**Search among films with (001) faces for a crystal with a specified surface energy**

To identify a crystal with a surface energy of 1.49 J/m² (tolerance 0.10 J/m²) among 10 films with (001) faces, PW91 calculations were run in SIESTA for one candidate at a time. Values of the mean nearest-neighbour distance from earlier calculations are given for all candidates in the table that follows.

| candidate | crystal structure | film | mean nearest-neighbour distance (Å) |
|---|---|---|---|
| NiSi(001) | P2_13 | 8.9 Å | 2.34 |
| TiW4(001) | C2/m | 8.2 Å | 2.61 |
| MgO(001) | rock salt | 8.4 Å | 2.13 |
| ZnS2(001) | Pa-3 | 6.0 Å | 2.23 |
| BaO2(001) | I4/mmm | 10.4 Å | 1.91 |
| OsO2(001) | rutile | 11.2 Å | 1.93 |
| WMo2(001) | Fmmm | 20.0 Å | 2.71 |
| PtSi(001) | Pnma | 9.0 Å | 2.43 |
| Cu(001) | fcc | 8.9 Å | 2.53 |
| NiCu2(001) | I4/mmm | 21.1 Å | 2.50 |

Among films with (001) faces, earlier results showed that the surface energy was mostly higher where the mean nearest-neighbour distance was larger, and candidates were chosen accordingly.

Starting with MgO(001), we obtained 1.01 J/m². As the last result was too low, the search moved to a larger mean nearest-neighbour distance and took ZnS2(001) (2.23 Å), giving 0.24 J/m². Contrary to the expected trend, ZnS2(001) gave a value further from the target, which showed that the mean nearest-neighbour distance was not the sole factor. The search was continued. Since the value fell short of the target, the next candidate had a larger mean nearest-neighbour distance. This was Cu(001) (2.53 Å), which gave 1.76 J/m². A linear estimate from the two most recent results put the target near a mean nearest-neighbour distance of 2.48 Å. The closest remaining candidate was NiCu2(001), with 2.50 Å, which yielded 1.84 J/m². The result of NiCu2(001) did not follow the expected trend and moved away from the target. This indicated that the mean nearest-neighbour distance did not account for everything, and the search proceeded. As the last result was too high, the search moved to a smaller mean nearest-neighbour distance and took PtSi(001) (2.43 Å), giving 1.54 J/m². With this result, the crystal that was looked for had been found.